Sought: which of 11 crystals that contain sodium has a density of 4.22 g/cm³, within 0.10 g/cm³. The density is calculated with r2SCAN in the unnamed code, one candidate at a time. Listed below is the mean atomic mass of each candidate, known beforehand.

```
candidate     structure  mean atomic mass (u)
NaSb          rock salt                    72
Na2Ag7P3           C2/m                    74
NaYSe2             R-3m                    67
Na4Mg4SbP3           Cm                    34
Na2CuF4          P2_1/c                    27
Na2PdF4          P2_1/c                    33
NaLiO2             P3m1                    15
NaSb2       cubic Laves                    89
NaLaZr2O6        P4/mmm                    44
NaLaZrTiO6         P2/m                    40
BaNaZrBiO6        F-43m                    56
```

Previous results for crystals that contain sodium indicate that a higher mean atomic mass mostly comes with a higher density. Candidates were chosen with this in mind.

Na4Mg4SbP3 is calculated first. Its density comes out as 2.10 g/cm³.

To bring the result up, Na2Ag7P3 is calculated next, with a higher mean atomic mass of 74 u. It gives 4.21 g/cm³.

The crystal sought has been found.